**The share of Ga replaced by Al at which GaN (zinc blende) has the wanted density**

The question is which share of Ga replaced by Al gives GaN (zinc blende) a density of 4.662 g/cm³, to within 0.100 g/cm³. I answered it with PBE calculations in CP2K 2026.2. Runs are only available at 0, 25, 50, 75 and 100 %.

First run at 25 %, result 5.239 g/cm³.

Too high. With one point the direction is unclear, so a second run at 50 % gives 4.599 g/cm³.

This is within the tolerance, and the search is done.

Between the runs, exactly 4.662 g/cm³ corresponds to about 47.5 % by interpolation.